Which of 8 crystals of space group Fmm2 has a density of 10.04 g/cm³, within 0.30 g/cm³? We calculated the density with HSE06 in the unnamed plane-wave code, one candidate at a time.

For all candidates, the mean atomic mass is known in advance, as listed below.

```
candidate     mean atomic mass (u)
HfTa3Si2                     129.6
ZrTa2NbSi2                   100.4
ZrTa3Si2                     115.0
Al3BAs2P2                     37.9
Ta3MoSi2                     115.8
MgAg2GeSe2S2                  66.8
ZrHfTa2Si2                   114.6
TiTa3Si2                     107.8
```

The choice of candidates was guided by earlier results for crystals of space group Fmm2, in which a higher mean atomic mass mostly goes with a higher density.

1. We began with Al3BAs2P2, for which the density is 3.30 g/cm³.
2. The value lies below the target. The next candidate, ZrTa2NbSi2, has a higher mean atomic mass of 100.4 u and gives 9.97 g/cm³.

With the tolerance met, this crystal is identified as the one sought.